Screening crystals of space group R3m that contain sulfur for a given transverse speed of sound

Among 12 crystals of space group R3m that contain sulfur, one with a transverse speed of sound of 1.84 km/s, within 0.05 km/s, is sought. Candidates are calculated one at a time with PET-OMAD-S in UPET.

Earlier calculations supply the volume per atom for all candidates, which are listed here.

| candidate | volume per atom (Å³) |
|---|---|
| Zn2TeS | 23.5 |
| Mg2SeS | 24.3 |
| Li3NbTeS3 | 28.4 |
| BeHgS2 | 19.1 |
| Cd2TeS | 29.2 |
| Hg2TeS | 29.9 |
| GeSnTeS | 25.1 |
| ZnIn4P4S | 24.3 |
| Cd2Pb3Te2S3 | 26.0 |
| Cd5Se4S | 27.4 |
| CuGePS | 18.4 |
| Hg2SeS | 27.0 |

For crystals of space group R3m that contain sulfur, earlier results show that the transverse speed of sound is mostly lower when the volume per atom is larger, so the next candidate is chosen with that in mind.

1. The first calculation, for GeSnTeS, gives 2.02 km/s.
2. That is too high, so a crystal with a larger volume per atom comes next: Hg2SeS, with 27.0 Å³. It gives 1.33 km/s.
3. By a straight line through the last two results, the target lies at a volume per atom of roughly 25.6 Å³. Next is Cd2Pb3Te2S3 (26.0 Å³), with a result of 1.62 km/s.

After three runs, the search ends without a match. The results and the search rule point to a volume per atom between 25.1 Å³ and 26.0 Å³, and none of the remaining untried candidates lies in that range. The closest was GeSnTeS, with 2.02 km/s.